Among 11 crystals of three elements, we look for one whose density is 5.74 g/cm³, to within 0.10 g/cm³. Each candidate is calculated separately with PET-OMAD-S, using UPET.

We already know the mean atomic mass of each crystal, and the table gives these values.

| candidate | mean atomic mass (u) |
|---|---|
| Co3NiSi8 (Cmmm) | 38 |
| ScGaN2 (Cm) | 36 |
| Al4CuRh (I422) | 46 |
| ZnSiN2 (P-6m2) | 30 |
| In2Cu3Bi (Amm2) | 105 |
| Zr2CN (Fd-3m) | 52 |
| CaInAs (R3m) | 77 |
| Al8CuAg3 (C222) | 50 |
| La4Sb3P (Pm-3m) | 119 |
| Hg2TeSe (I-42d) | 152 |
| Ti10SiGe5 (Amm2) | 54 |

Earlier results for crystals of three elements show that those with a higher mean atomic mass mostly have a higher density. We use this to guide the choice of candidates.

We start the search with Co3NiSi8 and obtain 5.07 g/cm³. Since the value is too low, the next candidate should have a higher mean atomic mass. We take Ti10SiGe5, with 54 u, which gives 5.80 g/cm³. The result lies within the tolerance, which makes this the crystal sought. No further candidates need to be checked.